Which of the crystals that contain yttrium has the wanted effective electron mass?

Among 10 crystals that contain yttrium, we look for one with an effective electron mass of 0.454 mₑ, within 0.020 mₑ. We calculate candidates one by one with revPBE in SIESTA 5.4.2. All structures here are relaxed beforehand with PBEsol.

The next table collects the band gap for each candidate, as found in earlier calculations.

| candidate | band gap (eV) |
|---|---|
| NaYGe2O6 (P4/mmm) | 0.959 |
| LaYAl2O6 (P4/mmm) | 3.220 |
| LaYGa2O6 (P4/mmm) | 3.110 |
| YScInN3 (P3m1) | 1.188 |
| YTaO4 (P2_1) | 3.153 |
| Rb2LuYMg8Sb8 (C2/m) | 0.305 |
| La2YH6F3 (R-3m) | 2.203 |
| Y2SiGeO7 (Cm) | 4.745 |
| YSc3InN5 (Cmcm) | 0.414 |
| Y2AgAuO4 (P-6m2) | 2.527 |

Among crystals that contain yttrium, a larger band gap mostly goes with a larger effective electron mass, according to earlier results. This guides our next pick. The first candidate is Y2SiGeO7. It gives 0.498 mₑ. The value is too high. Next comes LaYAl2O6, whose band gap of 3.220 eV is smaller, and it gives 0.512 mₑ. Against the rule of thumb, LaYAl2O6 leaves us further from the target, which shows the limits of the band gap as a guide. Since the value lies above the target, we move to a smaller band gap and take LaYGa2O6, at 3.110 eV. It yields 0.548 mₑ. LaYGa2O6 goes the wrong way. The rule of thumb fails here, and other factors besides the band gap matter. Since the value lies above the target, we move to a smaller band gap and take La2YH6F3, at 2.203 eV. It yields 0.447 mₑ. So this is the crystal we want. The search takes four runs in total.